**A screen of crystals that contain oxygen for a chosen shear modulus**

We search 11 crystals that contain oxygen for one with a shear modulus of 66.56 GPa to within 3.00 GPa. Candidates are calculated one after another using SevenNet-0 in SevenNet.

Values of the formation energy are already available for all candidates from earlier calculations and are summarized in the following table.

```
candidate,structure,formation energy (eV/atom)
BaNb2PbO6,P4/mmm,-2.39
GdSiO,R-3m,-2.13
ScAl2InO6,P-3m1,-2.81
Ba2TiTaO6,P4/mmm,-3.06
ZrGeO4,P2_12_12,-2.42
Bi4SbIO4,C2/m,-0.84
ZnSnO3,R32,-1.54
ZrSiO4,F-43m,-3.00
Ba3SiO,Pm-3m,-1.21
Sr2ZrSnO6,Pmm2,-2.73
Zn3CdO4,Cm,-1.34
```

In crystals that contain oxygen, as earlier results show, those with a higher formation energy mostly have a lower shear modulus. The search is directed accordingly.

A first calculation for Zn3CdO4 yields 31.93 GPa.

This is too low, so a crystal with a lower formation energy comes next: BaNb2PbO6, whose formation energy is -2.39 eV/atom. It gives 64.91 GPa.

With this result, the crystal sought has been found, after two runs in total.